This record addresses the following question: at which biaxial strain in the (10-10) plane does the strain normal to the plane of SiO2 (P6_222) reach 3.195 %, within 0.300 %? The answer is determined by calculations with PBE in CP2K 2026.2. The search is restricted to the computed settings, namely -3, -1.5, +1.5 and +3 %.

The first run, at +1.5 %, gives -1.526 %. As a crystal that is stretched in a plane usually gets thinner across it, and the value obtained so far was too low, the search continued with -1.5 %. The result was 1.504 %. A straight line through the last two runs reaches the target at about -3.2 %. The nearest available setting is -3 %, which gives 3.002 %. This is within the tolerance, and the search ends here.